Searching crystals that contain sodium for a chosen band gap

We have 13 crystals that contain sodium. We want one whose band gap is 0.52 eV, give or take 0.10 eV. Candidates are calculated one by one with PBE in FLEUR MaX-R8.1. Before these calculations, each crystal structure had been relaxed with PBEsol. The table below gives the known mean atomic mass of each candidate.

```
candidate                  mean atomic mass (u)
Na2O (antifluorite)                       20.66
NaTi2SbC (P4/mmm)                         50.50
Na2PdI6 (Fm-3m)                          101.53
Cs2NaF3 (P-3m1)                           57.63
Na2Al3AgO6 (C2/m)                         27.57
NaPb (P4/mmm)                            115.09
NaTi2PC (P4mm)                            32.34
NaInTe2 (I4/mcm)                          98.25
NaLi3H4 (Pm-3m)                            5.98
NaZnF3 (cubic perovskite)                 29.07
KNa2CuO2 (I4mm)                           30.10
Na3Sb (P6_3/mmc)                          47.68
Na2Se (antifluorite)                      41.65
```

For crystals that contain sodium, earlier results link mean atomic mass and band gap. Where the mean atomic mass is higher, the band gap is mostly smaller. That steers the search.

Start with Na2Al3AgO6. The calculated band gap is 2.19 eV. This is above the target. Next comes Cs2NaF3, whose mean atomic mass is higher: 57.63 u. It gives 5.64 eV. Against the rule of thumb, Cs2NaF3 takes us further from the target. The mean atomic mass is clearly not the only factor. We keep going. A higher mean atomic mass should bring the value down. So we try NaPb, at 115.09 u. The result is 0.00 eV. Drawing a straight line through the last two results suggests a mean atomic mass of about 109.79 u. Next is Na2PdI6, which comes nearest with 101.53 u. It returns 0.00 eV. The result is below the target. We move to NaInTe2, with a lower mean atomic mass of 98.25 u. Its result is 0.59 eV. That matches 0.52 eV. The search ends after five runs.